Width of the top valence band of CdSe (zinc blende) versus isotropic strain: search for a target value

Target: a width of the top valence band of 2.18 eV for CdSe (zinc blende), within 0.03 eV. The isotropic strain is varied, and each run is calculated with LDA in the unnamed plane-wave code. Calculations are available only at -3, 0, +0.5 and +2 %.

A first run at 0 % gives 2.41 eV. This is too high, and one run does not show which way to go. A second run at +2 % gives 2.16 eV. The result meets the target of 2.18 eV within tolerance, so the search stops here, after two runs. Exactly 2.18 eV corresponds, by interpolation, to about +1.840 %.